Search for a target exciton binding energy among crystals that contain carbon

Question: which of the 13 crystals that contain carbon has an exciton binding energy of 4.9 eV, within 0.1 eV? I calculate the exciton binding energy with G0W0+BSE in VASP, one candidate at a time. The geometries come from an earlier relaxation with HSE06+D3.

The refractive index at 589 nm with excitons of every candidate is known from earlier calculations. I list them here.

| candidate | structure | refractive index at 589 nm, with excitons |
|---|---|---|
| SeCO | R3m | 1.62 |
| AgCN | R3m | 1.81 |
| H4CSN2 | Pmc2_1 | 1.76 |
| CO2 | rutile | 1.43 |
| TeH4CN2 | Pnma | 1.90 |
| CF4 | C2/c | 1.30 |
| H4CN2O | P-42_1m | 1.60 |
| TeCO | R3m | 1.73 |
| H4SeCN2 | Pmc2_1 | 1.80 |
| CS2 | rutile | 1.76 |
| RuC3Br2O3 | C2/m | 1.83 |
| CO2 | Pbcn | 1.41 |
| CS2 | Pbcn | 1.76 |

In earlier results for crystals that contain carbon, refractive indices at 589 nm with excitons and exciton binding energies mostly move in opposite directions, a higher refractive index at 589 nm with excitons with a smaller exciton binding energy. That guides which candidate I try.

1. For SeCO, the first candidate, the exciton binding energy is 3.8 eV.
2. Since the value is too low, I pick CO2 (rutile), whose refractive index at 589 nm with excitons is lower at 1.43. Result: 4.9 eV.

That is the one. I stop here.